Films that contain aluminium: locating a crystal with a prescribed electron affinity

Among 10 films that contain aluminium, the aim was to find one with an electron affinity of 3.25 eV within 0.04 eV. The electron affinity was calculated for one candidate at a time with HSE06@PBE in GPAW 26.7.0. Before the properties were calculated, each structure had been relaxed at the PBE level.

The band gap of each candidate, known from earlier calculations, is listed below.

```
candidate	crystal structure	film	band gap (eV)
AlGa2As3(11-20)	P3m1	8.1 Å	1.737
AlGaO3(100)	C2/m	11.9 Å	4.831
AlIn2N3(100)	Cmc2_1	15.4 Å	1.731
GaAlAs2(11-20)	R3m	8.1 Å	1.741
Al4As3F3(010)	Cm	4.0 Å	3.124
AlInP2(11-20)	R3m	6.1 Å	1.297
Ga3AlN4(010)	Cm	4.8 Å	2.552
Al2CO(11-20)	P-6m2	6.9 Å	3.227
Al2SbP(010)	Cm	4.1 Å	2.391
Al5In2N7(11-20)	–	11 Å, In at the surface	2.198
```

Candidates were selected using the trend found earlier for films that contain aluminium: a larger band gap mostly came with a smaller electron affinity.

The first candidate was Al2SbP(010), for which the electron affinity came out as 3.46 eV.

As the last result was too high, the search moved to a larger band gap and took Ga3AlN4(010) (2.552 eV), giving 3.82 eV.

The result of Ga3AlN4(010) did not follow the expected trend and moved away from the target. This indicated that the band gap did not account for everything, and the search proceeded. The next candidate, Al2CO(11-20), was chosen for its larger band gap of 3.227 eV, because the previous value was too high. It gave 2.63 eV.

From the last two results, a straight line indicated a band gap of about 2.875 eV. Of the crystals not yet calculated, Al4As3F3(010) (3.124 eV) was closest and gave 3.25 eV.

With this result, the crystal that was looked for had been found.